We want to find the strain along [11-20] under uniaxial stress at which the transverse strain of ZnHgS2 (P3m1) comes to -0.434 %, to within 0.100 %, using PBEsol calculations in VASP 6.6.1. The available settings are -3, -1.5, +1.5 and +3 %, and any answer must come from this list.

The first run, at -3 %, gives 0.958 %. Our current value was too high. Physics helps here: a crystal that is stretched in one direction usually shrinks across it. That fixes the side of the next setting, +1.5 %, and the run there gave -0.496 %. This lies close enough to the target value of -0.434 %, so no further runs are needed. For exactly -0.434 %, interpolation between the runs gives a setting of about +1.31 %.